### Finding a match for a specified effective electron mass among crystals that contain boron

To find a crystal among 15 crystals that contain boron whose effective electron mass equals 0.85 mₑ within 0.02 mₑ, we calculated the effective electron mass candidate by candidate using PBE+D3(BJ) in CP2K.

For each candidate, the band gap obtained in earlier calculations is given in the table below.

```
candidate   structure  band gap (eV)
SrAl2B2S7         R32            2.4
InB5Sb3N3          C2            0.5
BP               R-3m            0.8
AlB5As3N3          C2            1.0
MgB2Cl8         P-3m1            3.3
AlB3As4         P-6m2            0.3
NaBCl4           Cmcm            5.4
GaCu2BSe4         I-4            0.9
MgB2F8          P-3m1            8.0
B2Te5            I4/m            0.8
AlB7As8          Imm2            0.4
GaB5Sb3N3          C2            0.5
B4PN3            Pmm2            1.3
SrAl2B2Se7        R32            1.8
GaB5P2N4         Amm2            1.0
```

Earlier results for crystals that contain boron show that those with a larger band gap mostly also have a larger effective electron mass, and this trend guided the choice among the candidates.

For the first candidate, BP, we obtain an effective electron mass of 0.35 mₑ.

This is below the target, so we turned to a crystal with a larger band gap, namely MgB2Cl8 (3.3 eV), which gives 0.86 mₑ.

With agreement within the tolerance, this crystal is the one sought, found after two runs.